# Biaxial strain in the (100) plane as a means of setting the strain normal to the plane of ZrHfTi2O8 (C2/m)

Using SevenNet 0.13.0 with SevenNet-0+D3(BJ), we determine the biaxial strain in the (100) plane at which the strain normal to the plane of ZrHfTi2O8 (C2/m) comes to 0.711 %, allowing a tolerance of 0.100 %. Runs are limited to -1, -0.5, +0.5 and +1 %, and no intermediate settings are available.

The initial calculation at +1 % yields -1.361 %. So far the value is too low. It is known that a crystal that is stretched in a plane usually gets thinner across it. The search therefore moves to +0.5 %, which gives -0.684 %. A straight line through the last two runs reaches the target at about -0.53 %. The nearest available setting is -0.5 %, which gives 0.677 %. This lies within the tolerance, and the search is complete after three runs in total.